At what strain along [100] under uniaxial stress does the minimum direct gap of ZnCd3Se4 (Pm) come to 1.07 eV, to within 0.01 eV? I looked for it with r2SCAN, run in GPAW. I can only run it at 0, +0.8, +1.6 and +2.4 %.

Starting at +0.8 %, I got 1.11 eV. That lies above the target. A second run at 0 % was needed to find the direction. It gives 1.14 eV. The linear estimate from the last two runs is about +1.87 %. I used +1.6 %, the closest setting, and got 1.07 eV. That result meets the target within the tolerance. No further runs are needed.